The formation energy of 14 crystals that contain zinc is calculated one candidate at a time, with PBE in GPAW 26.7.0, until one reaches -0.742 eV/atom within 0.050 eV/atom.

Known mean atomic mass of the candidates:

```
candidate,mean atomic mass (u)
Zn6SeS5 (P3m1),53
ScZn2Au (Heusler),93
ZnPtAs2 (R3m),103
ZnPb2Se3 (I4/mmm),119
Ba3ZnP2S (P4/mmm),82
MgZnPb6Se8 (P2/m),123
MgZn5Cd2Te8 (P3m1),100
ZnW6SiTe6 (P-6),140
Zn3CdHgSe5 (Imm2),90
ZnCd2Te2Se (P3m1),104
Zn5Sb (R32),75
MgZnF4 (I4_1/amd),28
ZnCd2SeS2 (P3m1),72
Zn3HgSe2S2 (P3m1),77
```

The choice is guided by earlier results for crystals that contain zinc: a higher mean atomic mass usually comes with a higher formation energy.

Starting with Zn3HgSe2S2 gives a formation energy of -0.588 eV/atom. This is too high, so the next candidate has a lower mean atomic mass: ZnCd2SeS2, with 72 u. It gives -0.650 eV/atom. Too high. Next is a crystal with a lower mean atomic mass: Zn6SeS5, at 53 u. It gives -0.797 eV/atom. No candidate was found for the target of -0.742 eV/atom. The expected mean atomic mass lies between 53 u and 72 u, as set by the results and the search rule, and no untried candidate has a value there. Zn6SeS5 came closest, with -0.797 eV/atom.